At what biaxial strain in the (001) plane does the volume per atom of W5MoN6 (Imm2) reach 10.36 Å³, to within 0.03 Å³? In this example we answer that question with r2SCAN calculations in VASP 6.6.1. Only the following settings are available for the runs: 0, +1.5, +3 and +4.5 %.

The first run, at +4.5 %, gives 11.06 Å³. At the moment the value is too high. It helps to recall that stretching a crystal usually gives it more volume. Following this, we choose +1.5 %, and the result is 10.60 Å³. If we draw a straight line through the last two results, it meets the target at roughly -0.1 %. We therefore run at 0 %, the closest available setting, and get 10.38 Å³. This lies within the tolerance, so the search is finished after three runs.